For Al5SbAs3P (Imm2), which biaxial strain in the (001) plane gives a density of 3.43 g/cm³ within 0.01 g/cm³? Calculations with PBE in VASP 6.6.1 answer this. We can run at -1.2, 0, +1.2 and +2.4 % and at no other setting.

At 0 %, the first calculation gives 3.52 g/cm³. Current result: too high. From physics, stretching a crystal usually lowers its density. So the search moves to +1.2 %. Result: 3.47 g/cm³.

By a straight line through the last two results, the target lies at about +2.2 %. Closest setting: +2.4 %. It gives 3.43 g/cm³. The target was 3.43 g/cm³. This result is within the tolerance, so the search stops.

Table of all runs, in the order performed:

| strain (%) | density (g/cm³) |
|---|---|
| 0 | 3.52 |
| 1.2 | 3.47 |
| 2.4 | 3.43 |